Density of states near the Fermi level of VW (Cmmm) and the biaxial strain in the (001) plane required for a given value

At what biaxial strain in the (001) plane does the density of states near the Fermi level of VW (Cmmm) reach 0.86 states/eV per atom, within 0.01 states/eV per atom? Calculations with PBEsol in CP2K 2026.2 are used to answer this. The geometries were taken from an earlier relaxation with PBE. The settings open to calculation are restricted to -4.5, -3, -1.5 and 0 %.

At 0 %, the starting point, the result is 0.90 states/eV per atom. At the extreme setting used first, the value was too high. This leaves only the settings on one side to be tried. The run at -1.5 % gives 0.89 states/eV per atom. The previous step moved towards the target without reaching it. Continuing to -3 % yields 0.84 states/eV per atom. The search ends without a setting within the tolerance. Neighbouring settings -3 % and -1.5 % give results on either side of 0.86 states/eV per atom. Of these, -3 % is closer, with 0.84 states/eV per atom. Interpolating linearly places the target at about -2.4 %.